Out of 11 crystals of space group Pm, we want the one with a density of 2.90 g/cm³, within 0.10 g/cm³. Candidates are calculated in turn with optB88-vdW, using CP2K.

This table gives the known mean atomic mass for every candidate.

```
candidate   mean atomic mass (u)
WMoBr4O4                      66
Si6GeC                        32
HfPtSe2S2                     99
PtSn3Se3S5                    79
GeSnSeS                       76
GeSn3Se3S5                    69
AlGaIn2N4                     48
AlGaIn2Sb4                   102
AlGaIn2P4                     56
AlGaIn2As4                    78
V3WTe7Se                     109
```

We can use what is known for crystals of space group Pm. In earlier results, those with a higher mean atomic mass mostly had a higher density, so that is how we pick.

First up is HfPtSe2S2, which gives 7.45 g/cm³.

Since that is too high, we choose Si6GeC, with a lower mean atomic mass of 32 u, and obtain 2.92 g/cm³.

The search stops with this crystal, since it is the one we were looking for.